This search covers 11 crystals with the zinc-blende structure. We seek a minimum direct gap of 1.148 eV within 0.200 eV. Each candidate is calculated in turn with r2SCAN in GPAW. The structures come from an earlier relaxation with PBEsol. The table lists the mean atomic mass of each candidate, which is already known.

| candidate | mean atomic mass (u) |
|---|---|
| SiC | 20 |
| CuBr | 72 |
| MgS | 28 |
| AlP | 29 |
| BN | 12 |
| GaN | 42 |
| TiC | 30 |
| GaSb | 96 |
| BP | 21 |
| MgO | 20 |
| GaP | 50 |

For crystals with the zinc-blende structure, mean atomic mass and minimum direct gap mostly move in opposite directions in earlier results. A higher mean atomic mass therefore suggests a smaller minimum direct gap.

The first candidate is MgS. Its minimum direct gap comes out at 4.181 eV. Since the value is too high, we try GaP. Its mean atomic mass of 50 u is higher. The result is 2.501 eV. Linear estimate: a mean atomic mass of about 68 u. Nearest remaining candidate: CuBr, at 72 u. Result: 0.923 eV. The search found no matching crystal. Judging by the results and the guiding rule, the wanted mean atomic mass lies between 50 u and 72 u. The untried candidates all fall outside these limits. Of the computed crystals, CuBr came nearest, at 0.923 eV.